Screening crystals that contain mercury for a given value of density of states near the Fermi level

This section searches 8 crystals that contain mercury for one whose density of states near the Fermi level is 0.11 states/eV per atom, within 0.01 states/eV per atom. Each candidate is calculated in turn with r2SCAN+SOC in the unnamed plane-wave code. For each candidate, the mean nearest-neighbour distance is already known from earlier calculations and is given below.

| candidate | structure | mean nearest-neighbour distance (Å) |
|---|---|---|
| HgGeTeS | P4/mmm | 2.8542 |
| Na2MgHg | P6_3/mmc | 3.0243 |
| Cd3HgO4 | Pm-3m | 2.3727 |
| AlCu5Hg2 | I4/mmm | 2.5670 |
| CdHgTeS | P4/mmm | 2.8721 |
| HgPbTeS | P4/mmm | 2.9363 |
| InHg | R-3m | 3.0194 |
| Li2HgBi | F-43m | 3.0965 |

In earlier results for crystals that contain mercury, a higher density of states near the Fermi level is mostly found together with a larger mean nearest-neighbour distance. This helps in picking the next candidate.

The first candidate is CdHgTeS, and its density of states near the Fermi level comes out as 0.21 states/eV per atom. This is above the target, and AlCu5Hg2 is chosen next for its smaller mean nearest-neighbour distance of 2.5670 Å. It yields 0.24 states/eV per atom. The result for AlCu5Hg2 moved away from the target, against the rule of thumb, so the mean nearest-neighbour distance is not all that counts. The search continues. With the value too high, a candidate with a smaller mean nearest-neighbour distance follows. Cd3HgO4, whose mean nearest-neighbour distance is 2.3727 Å, gives 0.11 states/eV per atom. This crystal is the one that was looked for, and the search ends after three runs.